**Searching crystals of space group P-42_1m for a chosen minimum optical phonon frequency**

Which of 11 crystals of space group P-42_1m had a minimum optical phonon frequency of 74.70 cm⁻¹, within 4.00 cm⁻¹? The minimum optical phonon frequency was calculated for one candidate at a time with PET-OMat-S in UPET 0.3.1.

Below are the candidates together with their bulk modulus, as found in earlier calculations.

```
candidate  bulk modulus (GPa)
HfVO4                  214.10
TiTaO4                 205.45
NaGe5                   46.20
HfTaO4                 226.67
NbVO4                  193.75
Ta2VO6                 175.73
Ag3Se2                  53.11
TaNbO4                 229.80
RuWO4                  234.47
TaVO4                  209.15
NaSi5                   69.36
```

The choice of candidates drew on a pattern seen earlier in crystals of space group P-42_1m: where the bulk modulus was higher, the minimum optical phonon frequency was mostly higher as well.

HfVO4 was calculated first. Its minimum optical phonon frequency came to 99.47 cm⁻¹. With the result too high, the next pick was NbVO4, whose bulk modulus was lower at 193.75 GPa. It gave 85.91 cm⁻¹. A linear estimate from the last two results pointed to a bulk modulus of roughly 176.93 GPa. The closest candidate left was Ta2VO6 (175.73 GPa), which gave 74.99 cm⁻¹. That was close enough to 74.70 cm⁻¹, so this crystal was the one the search had been looking for. It took three runs.